Searching crystals of space group R3 for a chosen band gap

Out of 13 crystals of space group R3, one with a band gap of 4.5 eV is sought, within 0.2 eV. Each candidate is calculated in turn with r2SCAN in VASP.

Previous calculations provide the mean nearest-neighbour distance for all candidates:

| candidate | mean nearest-neighbour distance (Å) |
|---|---|
| Li7TaO6 | 1.911 |
| Ag3SCl | 2.544 |
| AlIn3S6 | 2.474 |
| BaTiFe2O6 | 2.012 |
| Ga7As6P | 2.421 |
| ScAlGa2O6 | 1.926 |
| Ag3SBr | 2.583 |
| Li2TaBiO6 | 1.976 |
| MgBe4Au3 | 2.418 |
| Si4GeSn3 | 2.490 |
| La2LuAlO6 | 2.064 |
| Ag3SI | 2.639 |
| Si13Ge | 2.356 |

Among crystals of space group R3, a larger mean nearest-neighbour distance mostly goes with a smaller band gap, according to earlier results. The search uses this as a guide.

The search starts with Li7TaO6, which gives 5.0 eV.

Since the value is too high, Li2TaBiO6 is chosen next for its larger mean nearest-neighbour distance, 1.976 Å. It gives 2.0 eV.

Joining the last two results by a straight line suggests a mean nearest-neighbour distance of about 1.922 Å. ScAlGa2O6, at 1.926 Å, is the nearest remaining candidate and gives 4.4 eV.

This crystal meets the target, which ends the search after three runs.